# Selecting one of the crystals that contain oxygen by its shear modulus

I want to find which of the 12 crystals that contain oxygen reaches a shear modulus of 62 GPa, within 2 GPa. To answer this I calculate one candidate at a time with MACE-MPA-0 in MACE. For each candidate, the formation energy is known from earlier calculations:

```
candidate     structure  formation energy (eV/atom)
Li2SnPbO4         P-6m2                      -1.580
Mg2Sc2AlGaO8         Pm                      -3.040
KLiNb2O6             R3                      -2.595
Sn2As2O7         P2_1/c                      -1.407
ScAu2BiO4         P-3m1                      -1.528
LaTaSi2O8           I-4                      -2.998
Y2PdO4           I4/mmm                      -2.697
CaLa2SnO6        P2_1/c                      -3.027
Zn4Ga2O7       P6_3/mmc                      -1.712
CuO            P4_2/mmc                      -0.721
Ba2LiReO6         Fm-3m                      -2.473
ZrGeO4             Pmmm                      -2.522
```

Earlier results for crystals that contain oxygen show that those with a higher formation energy mostly have a lower shear modulus. This relation guides the choice among the candidates. I began with ZrGeO4. Its shear modulus comes out as 91 GPa. That is too high, so the next candidate should have a higher formation energy. I chose Sn2As2O7, whose formation energy is -1.407 eV/atom. It gives 17 GPa. That is too low, so the next candidate should have a lower formation energy. I chose Ba2LiReO6, whose formation energy is -2.473 eV/atom. It gives 37 GPa. I stopped the search at this point. According to the results so far and the rule that guided the selection, a suitable crystal would need a formation energy between -2.522 eV/atom and -2.473 eV/atom. No remaining candidate on my list meets that condition. The nearest I reached was 37 GPa, for Ba2LiReO6, over three runs in total.